The question is which of 8 crystals that contain nitrogen has a density of 5.7 g/cm³, within 0.3 g/cm³. The density is calculated with PBE in VASP 6.6.1, one candidate at a time. The mean atomic mass of each candidate is already known and listed below.

\begin{tabular}{lrr}
\hline
candidate & structure & mean atomic mass (u) \\
\hline
Y3Sc2AlN6 & P3m1 & 38.97 \\
TiMoN2 & Cc & 42.96 \\
YSc2Al2N5 & Immm & 30.28 \\
TaMoN2 & P-6m2 & 76.23 \\
AlAsN2 & P3m1 & 32.48 \\
Nb2CrWN2 & P4mm & 74.94 \\
Ta2WN3 & P-62m & 97.96 \\
In5AsP3N & Cc & 75.60 \\
\hline
\end{tabular}

The choice is guided by earlier results for crystals that contain nitrogen: in these, a higher mean atomic mass mostly comes with a higher density. For Nb2CrWN2, the first candidate, the result is 10.5 g/cm³. A value that is too high calls for a lower mean atomic mass, so Y3Sc2AlN6, whose mean atomic mass is 38.97 u, is calculated next, giving 5.1 g/cm³. A straight line through the last two results puts the target at a mean atomic mass of about 42.97 u. Of the remaining candidates, TiMoN2 comes nearest with 42.96 u and gives 7.2 g/cm³. After three runs, the search stops short of its aim. The accumulated results and the guiding rule place the mean atomic mass of the wanted crystal between 38.97 u and 42.96 u. None of the remaining candidates lies in that interval, and the nearest value obtained was 5.1 g/cm³, for Y3Sc2AlN6.